This search varies the share of Ge replaced by Si for GeSn (I-4m2). The target is a volume per atom of 27.874 Å³, give or take 0.100 Å³. The calculations use PET-OMAD-S in UPET 0.3.1. Calculations can be done for 0, 33.3, 66.7 and 100 % and for no other setting.

At 66.7 %, the first run yields 27.219 Å³.
The value is below the target. The direction is not yet known, so a second run follows at 0 %. It gives 28.525 Å³.
A linear estimate from the last two runs points to about 33 %. We run at 33.3 %, the closest setting available. The result is 27.844 Å³.
This result meets the target. The search stops after three runs.